Which of the crystals of space group I4/mmm meets a target formation energy

Here the question is which of 12 crystals of space group I4/mmm reaches a formation energy of -1.7269 eV/atom, within 0.1000 eV/atom. We answer it by calculating one candidate after another with LDA in VASP.

Earlier calculations give the mean nearest-neighbour distance of each candidate, as the table below lists.

| candidate | mean nearest-neighbour distance (Å) |
|---|---|
| WAs2 | 2.64 |
| HfTi2CN2 | 2.10 |
| YSc2N3 | 2.20 |
| Ba2Cu3Cl2O4 | 2.27 |
| Sn4Pb4TeSe3S4 | 2.94 |
| Th2SeN2 | 2.52 |
| Bi2SeO2 | 2.49 |
| Ba2GaInO4F2 | 2.14 |
| SrLi2Nb2O7 | 2.03 |
| Ti2NbN3 | 2.08 |
| NaMg2Zn2 | 2.78 |
| Na2Ta2S5O | 2.42 |

The choice follows a trend from earlier results for crystals of space group I4/mmm: those with a larger mean nearest-neighbour distance mostly have a higher formation energy.

For the first candidate, SrLi2Nb2O7, the calculation gives -2.9604 eV/atom.

Since the value is too low, the search moves to Na2Ta2S5O, whose mean nearest-neighbour distance is larger at 2.42 Å. Its result is -1.2618 eV/atom.

A straight line through the last two results puts the target at a mean nearest-neighbour distance of about 2.31 Å. Of the candidates left, Ba2Cu3Cl2O4 comes nearest with 2.27 Å, and it gives -1.7698 eV/atom.

This meets the target of -1.7269 eV/atom, so this crystal is the one sought.